The question here is which pressure gives GaSe (R3m) a lattice parameter a of 3.6982 Å, within 0.0040 Å. We calculate the lattice parameter a with r2SCAN+D3(BJ), using VASP 6.6.1. For this question, the available settings are 0, 1.5, 3 and 4.5 GPa, and we cannot compute any values in between.

The search starts at 0 GPa, where the result is 3.7544 Å. The current value is too high, and pressure usually shortens the lattice parameters. The next setting is therefore 1.5 GPa. It returns 3.7261 Å. The last two runs suggest, by a straight line, that the target lies at about 3.0 GPa. We therefore run at 3 GPa, the closest available choice, and get 3.6995 Å. The search stops here, with three runs in total, because this value matches 3.6982 Å closely enough.